## Finding the pressure that gives TiSnPb2O6 (P4/mmm) the wanted volume per atom

The target is a volume per atom of 12.62 Å³ for TiSnPb2O6 (P4/mmm), within 0.04 Å³. I varied the pressure and calculated each setting with CHGNet 0.3.0 in the chgnet package. I can only run it at 0, 3, 6, 9 and 12 GPa.

At 0 GPa, the first result is 13.32 Å³. Right now the value is too high. Since pressure lowers the volume per atom, I moved to 6 GPa. The value there is 12.84 Å³. Drawing a straight line through the last two points puts the target near 8.8 GPa. The nearest setting I can use is 9 GPa. It gives 12.65 Å³. That result meets the target within the tolerance. No further runs are needed.